### Finding the pressure that gives Al (fcc) a chosen lattice parameter a

The goal is to find the pressure that gives Al (fcc) a lattice parameter a of 3.8899 Å, within 0.0080 Å. Calculations with r2SCAN in VASP are used for this. The set of possible settings is 0, 4, 8, 12 and 16 GPa, and no others can be run.

I started at 0 GPa. This gives 3.9891 Å.

So far the result is too high. Since pressure usually shortens the lattice parameters, the next setting should be 4 GPa. The run with 4 GPa gives 3.9377 Å.

A straight line through the last two runs reaches the target at about 7.7 GPa. The nearest available setting is 8 GPa. It gives 3.8935 Å.

The result matches 3.8899 Å within the tolerance. So the search stops after three runs.